# Screening films with (001) faces by their electron affinity

Which of 12 films with (001) faces has an electron affinity of 3.978 eV, within 0.100 eV? To find out, we calculate the electron affinity with PBE in GPAW 26.7.0, one candidate at a time. Before these calculations, the structures had been relaxed with another method, PBEsol. The table below lists the band gap for each candidate, taken from earlier calculations.

| candidate | crystal structure | film | band gap (eV) |
|---|---|---|---|
| HfO2(001) | rutile | 6.4 Å | 4.19 |
| TeO2(001) | P4_12_12 | 7.4 Å | 3.34 |
| RbSO2F(001) | P2_1/m | 20.4 Å | 4.05 |
| Li3Ag2I5(001) | – | 15 Å, Ag at the surface | 1.03 |
| ZnO(001) | rock salt | 6.4 Å | 0.78 |
| Ta2VN5(001) | – | 10 Å, V at the surface | 0.97 |
| K2MgH2F2(001) | I4/mmm | 6.6 Å | 3.39 |
| MgZnO2(001) | – | 8 Å, Zn at the surface | 1.38 |
| TiO2(001) | – | 9 Å, O at the surface | 2.69 |
| RbLiF2(001) | C2/c | 11.6 Å | 5.14 |
| Li4NF(001) | I4_1/a | 9.8 Å | 0.95 |
| Zr3Sn2O10(001) | – | 8 Å, Sn at the surface | 1.53 |

For films with (001) faces, earlier results show that the band gap and the electron affinity mostly move in opposite directions, so that a larger band gap goes with a smaller electron affinity. We used this trend to pick the next candidate.

First we calculate Ta2VN5(001), which gives 4.507 eV.

Since we are above the target, we look for a larger band gap. For Zr3Sn2O10(001) it is 1.53 eV, and the result is 4.524 eV.

The result for Zr3Sn2O10(001) moved away from the target, against the rule of thumb. So the band gap is not all that counts, and we continue the search. Since we are above the target, we look for a larger band gap. For TiO2(001) it is 2.69 eV, and the result is 3.926 eV.

With this result the crystal meets the requirement, and the search stops.